Which of 12 films with (11-20) faces has a density of states near the Fermi level of 0.276 states/eV per atom, within 0.020 states/eV per atom, is settled here by calculating the candidates one after another with rev-vdW-DF2 in CP2K. From earlier calculations, the mean nearest-neighbour distance is available for every candidate. These values appear in the table that follows.

<table>
<tr><th>candidate</th><th>crystal structure</th><th>film</th><th>mean nearest-neighbour distance (Å)</th></tr>
<tr><td>PdTeSe(11-20)</td><td>P3m1</td><td>7.8 Å</td><td>2.60</td></tr>
<tr><td>HfWC(11-20)</td><td>–</td><td>8 Å, Hf at the surface</td><td>2.11</td></tr>
<tr><td>Hf3Ta2W5C5(11-20)</td><td>–</td><td>8 Å, Ta at the surface</td><td>2.11</td></tr>
<tr><td>Ba2N(11-20)</td><td>R-3m</td><td>9.9 Å</td><td>2.59</td></tr>
<tr><td>MoN(11-20)</td><td>WC type</td><td>5.7 Å</td><td>2.10</td></tr>
<tr><td>Hf3Nb2W5C5(11-20)</td><td>–</td><td>8 Å, Nb at the surface</td><td>2.11</td></tr>
<tr><td>InBSbN(11-20)</td><td>P3m1</td><td>5.4 Å</td><td>1.83</td></tr>
<tr><td>BaPdAs(11-20)</td><td>P-6m2</td><td>6.5 Å</td><td>2.78</td></tr>
<tr><td>Sc5In5Sb4N6(11-20)</td><td>–</td><td>8 Å, Sb at the surface</td><td>2.36</td></tr>
<tr><td>Al2CS(11-20)</td><td>R-3m</td><td>4.8 Å</td><td>2.05</td></tr>
<tr><td>Sc5In5As4N6(11-20)</td><td>–</td><td>8 Å, As at the surface</td><td>2.29</td></tr>
<tr><td>HfN(11-20)</td><td>wurtzite</td><td>8.6 Å</td><td>2.06</td></tr>
</table>

Among films with (11-20) faces, a larger mean nearest-neighbour distance has mostly gone with a higher density of states near the Fermi level in earlier results, and the choice of candidates follows this. With Sc5In5As4N6(11-20) as the first candidate, the result is 0.370 states/eV per atom. Next comes HfWC(11-20), chosen for its smaller mean nearest-neighbour distance of 2.11 Å because the last result was too high, and it yields 0.711 states/eV per atom. Contrary to expectation, the value for HfWC(11-20) moves away from the target. Clearly mean nearest-neighbour distance is not the only factor, and the search continues. To bring the value down, the next candidate is InBSbN(11-20), whose mean nearest-neighbour distance is smaller at 1.83 Å. The result is 0.275 states/eV per atom. Since the result is close enough to the target of 0.276 states/eV per atom, this is the crystal sought, found after three runs.